For C (R-3m), we search for the biaxial strain in the (0001) plane that gives a mean nearest-neighbour distance of 1.4238 Å within 0.0030 Å. The calculations use rev-vdW-DF2 in VASP 6.6.1. The available settings are -2, -1, 0, +1 and +2 %, and no others.

The first run, at +1 %, gives 1.4377 Å. So far the result is too high, and stretching a crystal usually moves its atoms apart. The search therefore continues with 0 % and obtains 1.4235 Å. This is close enough to the target of 1.4238 Å, which ends the search after two runs.